Goal of this workflow: among 11 crystals of space group Cm that contain nitrogen, find one whose band gap is within 0.100 eV of 1.684 eV. The candidates are calculated one at a time in GPAW at the PBE+D3(BJ) level. Before these calculations, the crystal structures had been relaxed with PBE. The table below lists the mean atomic mass of each candidate, which is already known.

| candidate | mean atomic mass (u) |
|---|---|
| GaAlN2 | 31 |
| Al2Ga3InAs4N2 | 59 |
| AlB7N8 | 13 |
| Al5In3P4N4 | 41 |
| AlGa5In2As6N2 | 68 |
| Al5GaIn2As6N2 | 57 |
| GaInN2 | 53 |
| AlGa3As3N | 59 |
| Al2GaIn3N6 | 46 |
| SiGeN2O | 29 |
| Al3GaIn2N6 | 39 |

Previous results for crystals of space group Cm that contain nitrogen show band gap mostly decreasing as mean atomic mass increases, so the candidates are chosen with that in mind.

First up is Al5GaIn2As6N2. The calculation gives a band gap of 0.000 eV. The result is below the target. Next is Al3GaIn2N6, whose mean atomic mass is lower at 39 u, and it comes out at 1.451 eV. Since we fell short, the next choice is GaAlN2, with a lower mean atomic mass of 31 u. Its result is 2.703 eV. This is where the search stops. Judging by the results and the guiding rule, a matching crystal would have a mean atomic mass somewhere between 31 u and 39 u. Among the candidates not yet tried, none lies there. The closest result so far is 1.451 eV, for Al3GaIn2N6.